The task is to find the biaxial strain in its plane at which Nb2SeS3 (single layer) has a film height of 3.252 Å, within 0.005 Å. I use PBE calculations in CP2K for it. Keep in mind that the setup allows 0, +1.2, +2.4 and +4.8 % and nothing else.

My first run is at 0 %. It gives 3.306 Å.

The first run was made at an extreme of the available settings, and the value obtained was too high. Only the settings on one side therefore remain, and +2.4 % is taken next. It gives 3.254 Å. It falls within the tolerance, which ends the search after two runs.